Using the unnamed code with HSE06, we search for the thickness of a film with (001) faces at which the band gap of CO2 (P4_12_12) equals 7.71 eV within 0.02 eV. Each crystal structure was first relaxed with PBE, and the calculations were then performed on the relaxed structures. The set of available settings is limited to 4.2, 7.1, 9.9 and 12.7 Å.

The first run, at 9.9 Å, gives 7.68 eV. That value is too low, but a single run does not show in which direction to move. A second run at 7.1 Å gives 7.56 eV. The value moved away from the target. Trying 12.7 Å, on the other side, gives 7.72 eV. As this falls within the tolerance, we stop the search, having made three runs in total.

All of the runs mentioned in this section are set out in the table below, in order of when they were carried out.

| thickness (Å) | band gap (eV) |
|---|---|
| 9.9 | 7.68 |
| 7.1 | 7.56 |
| 12.7 | 7.72 |